### Minimum optical phonon frequency of TaNbCN (Pmm2) as a function of biaxial strain in the (010) plane

For TaNbCN (Pmm2), the question is which biaxial strain in the (010) plane gives a minimum optical phonon frequency of 162 cm⁻¹ within 1 cm⁻¹. Each run is a PET-OMat-S calculation in UPET 0.3.1. Calculations are available only at -1.2, 0, +1.2 and +2.4 %.

The first run, at 0 %, gives 168 cm⁻¹. Too high so far. A second run at +2.4 % fixes the direction and gives 156 cm⁻¹. A linear estimate through the last two points gives about +1.2 %, so the next run is at +1.2 %. It yields 162 cm⁻¹. This satisfies the tolerance. No more settings are tried.